## Screening sheets that contain yttrium for a target minimum direct gap

The search covers 9 sheets that contain yttrium and looks for a minimum direct gap of 3.819 eV, allowing 0.100 eV. Candidates are calculated singly with PBE+D3(BJ), using VASP. As a starting point, the workflow draws on earlier calculations of the mean nearest-neighbour distance, listed here for every candidate.

```
candidate            form  mean nearest-neighbour distance (Å)
YCl3         single layer                                2.644
YIO              2 layers                                2.614
YBiTe3           2 layers                                3.040
LaYGeI2      single layer                                3.060
YInSe2S          3 layers                                2.702
YInTe2Cl2    single layer                                2.672
Y2Se3        single layer                                2.795
Y2Bi2Te3Se3  single layer                                2.929
YBiI6            2 layers                                3.033
```

The choice is guided by earlier results for sheets that contain yttrium, where the minimum direct gap is mostly smaller when the mean nearest-neighbour distance is larger.

Beginning with YBiI6, the workflow obtains a minimum direct gap of 2.994 eV. Since the result lies below the target, a crystal with a smaller mean nearest-neighbour distance is taken next: Y2Bi2Te3Se3, at 2.929 Å, which gives 1.605 eV. For Y2Bi2Te3Se3 the value moved away from the target, which the rule of thumb did not predict. The mean nearest-neighbour distance therefore does not decide the outcome alone, and the search continues. With the last result too low, YInSe2S is chosen next for its smaller mean nearest-neighbour distance of 2.702 Å. Its calculation gives 0.613 eV. Contrary to the rule of thumb, YInSe2S lands further from the target, so the mean nearest-neighbour distance cannot be the only factor. The search goes on. With the last result too low, YIO is chosen next for its smaller mean nearest-neighbour distance of 2.614 Å. Its calculation gives 3.750 eV. This crystal satisfies the target within the tolerance, which ends the search after four runs.